Finding a target density of states near the Fermi level among crystals that contain gold

Which of 10 crystals that contain gold has a density of states near the Fermi level of 0.379 states/eV per atom, within 0.010 states/eV per atom? The density of states near the Fermi level is calculated with r2SCAN+rVV10 in the unnamed plane-wave code, one candidate at a time. Values of the volume per atom for all candidates, known from earlier calculations, are given here.

| candidate | structure | volume per atom (Å³) |
|---|---|---|
| InCuAu2 | I4/mmm | 16.7 |
| CuAgAuSn | Pmmm | 17.1 |
| ThAu2 | P6/mmm | 22.3 |
| InAu2Pd | I-4m2 | 17.2 |
| Cu7Au | Fm-3m | 12.2 |
| In3Ni2Au | Cmmm | 18.4 |
| ScZnAu | Cmcm | 17.7 |
| NiAuSn2 | P-3m1 | 19.3 |
| NiAuSn | I4/mmm | 17.0 |
| Au3Pd | Cu3Au type | 16.6 |

Within crystals that contain gold, the density of states near the Fermi level has mostly been higher where the volume per atom is larger, according to earlier results. This rule, limited to crystals that contain gold, steers the choice of candidates. The first candidate is Au3Pd, with a density of states near the Fermi level of 0.330 states/eV per atom. That is too low, so the next candidate has a larger volume per atom: ScZnAu, with 17.7 Å³. It gives 0.379 states/eV per atom. This crystal meets the target of 0.379 states/eV per atom, and the search stops after two runs.